There are 14 crystals that contain magnesium. We need one with a maximum zone-centre phonon frequency without LO shift of 543 cm⁻¹ within 20 cm⁻¹. Each candidate is run separately with PBE in VASP 6.6.1. The mean atomic mass of each candidate is already known:

\begin{tabular}{lrr}
\hline
candidate & structure & mean atomic mass (u) \\
\hline
MgHgTeSe & P3m1 & 107.87 \\
MgAgP & Pnma & 54.38 \\
MgCd2HgSe4 & Pmm2 & 95.70 \\
Mg3P2 & Pn-3m & 26.97 \\
SrMgBr4 & R-3m & 71.92 \\
Mg2Bi & antifluorite & 85.86 \\
MgHg4S5 & R3m & 98.70 \\
LiMgSn & half-Heusler & 49.98 \\
MgZnO2 & I-42d & 30.42 \\
MgCuO2 & P-6m2 & 29.96 \\
MgHgO2 & P3m1 & 64.22 \\
MgTi2PbO6 & I4mm & 42.32 \\
La2MgTiO6 & R-3 & 44.60 \\
MgRh & CsCl type & 63.61 \\
\hline
\end{tabular}

Earlier results on crystals that contain magnesium are used here. In that group, the maximum zone-centre phonon frequency without LO shift is mostly lower where the mean atomic mass is higher.

We start with MgHg4S5. Result: 338 cm⁻¹.

Too low, so we look for a lower mean atomic mass. SrMgBr4 has 71.92 u. It gives 252 cm⁻¹.

For SrMgBr4 the result moved away from the target. The mean atomic mass is a rough guide only. We continue. To bring the result up, a candidate with a lower mean atomic mass is needed. The next calculation is for MgZnO2, with a mean atomic mass of 30.42 u, and gives 529 cm⁻¹.

This is the crystal that was looked for. The search ends after three runs.